**Screening of crystals with the rock-salt structure for a specified longitudinal speed of sound**

The aim was to find, among 11 crystals with the rock-salt structure, a crystal whose longitudinal speed of sound equals 6.0 km/s to within 0.1 km/s. Each candidate was calculated in turn using PET-OMat-S in UPET 0.3.1.

Prior calculations have established the mean nearest-neighbour distance of all the candidates, and we summarise them as follows.

<table>
<tr><th>candidate</th><th>mean nearest-neighbour distance (Å)</th></tr>
<tr><td>AlP</td><td>2.531</td></tr>
<tr><td>NaH</td><td>2.415</td></tr>
<tr><td>TaC</td><td>2.239</td></tr>
<tr><td>ScAs</td><td>2.746</td></tr>
<tr><td>YN</td><td>2.452</td></tr>
<tr><td>YAs</td><td>2.915</td></tr>
<tr><td>CoH</td><td>1.849</td></tr>
<tr><td>YBi</td><td>3.170</td></tr>
<tr><td>YSb</td><td>3.104</td></tr>
<tr><td>MgSe</td><td>2.754</td></tr>
<tr><td>YP</td><td>2.836</td></tr>
</table>

The selection relied on a trend seen in earlier results for crystals with the rock-salt structure, in which a larger mean nearest-neighbour distance usually accompanies a lower longitudinal speed of sound. YN was calculated first, with a longitudinal speed of sound of 7.3 km/s. The result lies above the target. The next candidate, YP, has a larger mean nearest-neighbour distance (2.836 Å) and gave 6.0 km/s. This crystal thus satisfies the target of 6.0 km/s and concludes the search.